### Looking through lithium-doped crystals for the right substitution energy

The question was which of these 12 lithium-doped crystals reaches a substitution energy of 0.83 eV, give or take 0.09 eV. I worked through them one by one with SevenNet-l3i5 in SevenNet.

I already had the change in volume per atom of every candidate from previous calculations, listed below.

| candidate | crystal structure | defect | change in volume (%) |
|---|---|---|---|
| Mg | hcp | Li-doped, cell of 36 atoms | −0.49 |
| Al4Ni3Cu | P4/mmm | Li-doped, cell of 32 atoms | 1.23 |
| Ni4CuAuSn2 | R-3m | Li-doped, cell of 32 atoms | 0.68 |
| YAlNi | P-62m | Li-doped, cell of 27 atoms | 1.95 |
| CoSi | CsCl type | Li-doped, cell of 32 atoms | 0.70 |
| Ag4Br3Cl | Pm-3m | Li-doped, cell of 32 atoms | −0.59 |
| SnC | rock salt | Li-doped, cell of 32 atoms | −1.19 |
| Al4CuRh | I422 | Li-doped, cell of 24 atoms | 0.45 |
| GaFe | CsCl type | Li-doped, cell of 32 atoms | −0.06 |
| AuIrMo6 | Pm-3 | Li-doped, cell of 32 atoms | −0.85 |
| YZn | CsCl type | Li-doped, cell of 32 atoms | 0.61 |
| Zn2CdSeS2 | P3m1 | Li-doped, cell of 24 atoms | −2.34 |

The choice was guided by earlier results on lithium-doped crystals: those with a larger change in volume per atom mostly also have a higher substitution energy. The first crystal I calculated was Li-doped Ni4CuAuSn2, which gave −0.62 eV. Too low. Next I took Li-doped YAlNi, whose change in volume per atom is larger (1.95 %), and got 1.18 eV. A straight line through the last two results puts the target at a change in volume per atom of about 1.70 %. Of the crystals left, Li-doped Al4Ni3Cu comes nearest (1.23 %), and it gave 0.83 eV. That makes this the crystal I was after, matching 0.83 eV closely enough.